**Lattice parameter b of Al5InP6 (Cm) as a function of share of P replaced by As**

The objective is a lattice parameter b of 11.7182 Å for Al5InP6 (Cm), to within 0.0200 Å, by adjusting the share of P replaced by As. Each run is a MACE-MPA-0+D3(BJ) calculation in MACE 0.3.16. Only the following settings can be evaluated: 0, 33.3, 50, 83.3 and 100 %.

A first calculation at 50 % yields 11.9231 Å. This is above the target. As a single run does not show in which direction to move, a second run is made at 83.3 %. It gives 12.0788 Å. A straight line through the last two runs reaches the target at about 6 %. The nearest available setting is 0 %, which gives 11.7095 Å. The result agrees with the target of 11.7182 Å within the tolerance, so no further runs are needed.